This section determines which biaxial strain in the (0001) plane brings the density of Hf6NiSb2 (P-62m) to 12.76 g/cm³ within 0.01 g/cm³, using PBEsol in VASP. Calculations are available only at -1, -0.5, 0, +0.5 and +1 %.

The first run, at 0 %, gives 12.68 g/cm³. It is known that stretching a crystal usually lowers its density. Given a result that is too low, the search continued with -1 %, which gave 12.81 g/cm³. A straight line through the previous two results crosses the target at about -0.62 %. Taking the nearest available setting, -0.5 %, yields 12.75 g/cm³. The value falls within the tolerance, which ends the search after three runs.